I wanted the pressure at which ZrHfSnSe6 (P3m1) has a mean nearest-neighbour distance of 2.722 Å, to within 0.001 Å. To find it, I ran PBEsol in VASP. I have 0, 0.5, 1 and 1.5 GPa to choose from when setting up runs, and nothing in between.

I began with 0 GPa and got 2.729 Å. The result so far is too high. Since pressure usually brings the atoms closer together, I moved to 0.5 GPa, which gives 2.721 Å. This lies within the tolerance, which ends the search after two runs. An interpolation between the runs puts exactly 2.722 Å at about 0.438 GPa.